We seek the pressure at which Al6Cu2Rh (C2/m) has a density of 5.0 g/cm³, within 0.1 g/cm³. The answer comes from r2SCAN calculations in VASP. The available settings are 0, 5, 10 and 15 GPa. No others can be used.

We start at 5 GPa. The result is 4.6 g/cm³. The value so far is too low. It is known that pressure raises the density. The next run therefore used 15 GPa and gave 5.0 g/cm³. This matches the target within the tolerance, so the search ends after two runs.